The aim is to find the strain along [1-100] under uniaxial stress at which WMo3N4 (P-3m1) has a mean nearest-neighbour distance of 2.1374 Å, within 0.0005 Å. The mean nearest-neighbour distance is calculated with LDA in Quantum ESPRESSO 7.5. Only the settings -2, -1, 0, +1 and +2 % are accessible to the calculations.

Starting point: 0 %, with a result of 2.1449 Å. With the result too high, the search turns to the side indicated by physics: stretching a crystal usually moves its atoms apart. Accordingly, −1 % is run next and returns 2.1413 Å. A straight line through the last two runs reaches the target at about −2.1 %. The nearest available setting is −2 %, which gives 2.1376 Å. With this result inside the tolerance of the target, the search is complete.